Electron affinity among films with (11-20) faces

Goal: among 11 films with (11-20) faces, find one with an electron affinity of 3.913 eV, within 0.100 eV. Electron affinity is calculated one candidate at a time with AM05 in SIESTA. The crystal structures used here had been relaxed with PBEsol.

Earlier calculations supply band gap for all candidates, listed below.

```
candidate,crystal structure,film,band gap (eV)
GaCuTeS(11-20),R3m,4.0 Å,1.808
AlGaB2N4(11-20),P3m1,5.7 Å,2.174
InGaZnO4(11-20),R3m,8.3 Å,1.516
LuYO3(11-20),P6_3/mmc,3.6 Å,3.431
GaInSbAs(11-20),P3m1,8.6 Å,1.099
Zn5Te2Se2S(11-20),R3m,8.1 Å,2.201
InAgGe2O6(11-20),R-3,7.8 Å,1.035
Al2GaIn2As5(11-20),R3m,6.2 Å,0.358
CdSnO3(11-20),R-3,5.5 Å,1.414
SrZn2Sb2(11-20),P-3m1,4.5 Å,1.454
Ge3TeSeS(11-20),P3m1,9.9 Å,0.618
```

For films with (11-20) faces, a larger band gap has mostly gone with a smaller electron affinity in earlier results. That trend steers the selection.

First candidate: InAgGe2O6(11-20). Electron affinity: 5.240 eV. The result is above target, so Zn5Te2Se2S(11-20), with a larger band gap of 2.201 eV, is next. It gives 3.168 eV. The last two points, joined by a straight line, reach the target at band gap ≈ 1.782 eV. Next GaCuTeS(11-20) (1.808 eV): 3.435 eV. Linear estimate: band gap near 1.104 eV. GaInSbAs(11-20), at 1.099 eV, is nearest among those left and gives 3.612 eV. After four runs, the search stops here. The trend in the results and the search rule place the wanted band gap between 1.035 eV and 1.099 eV, and no untried crystal has a value there. The nearest was GaInSbAs(11-20)'s, at 3.612 eV.